**Dependence of the volume per atom of Ni4SiGe3 (Pm) on biaxial strain in the (001) plane**

At which biaxial strain in the (001) plane does the volume per atom of Ni4SiGe3 (Pm) come to 12.674 Å³, within 0.020 Å³? The question is addressed by calculations with PET-OMAD-S, carried out in UPET. Calculations are available only at -2, -1, 0, +1 and +2 %, so the question can be answered only for these settings.

The first run, at 0 %, gives 12.780 Å³. Given that stretching a crystal usually gives it more volume, and that the present value is too high, the setting −2 % follows. Its result is 12.598 Å³. According to a linear estimate from the last two runs, the target lies at about −1.2 %. A run at the nearest available setting, −1 %, gives 12.687 Å³. This lies within the tolerance, and the search ends.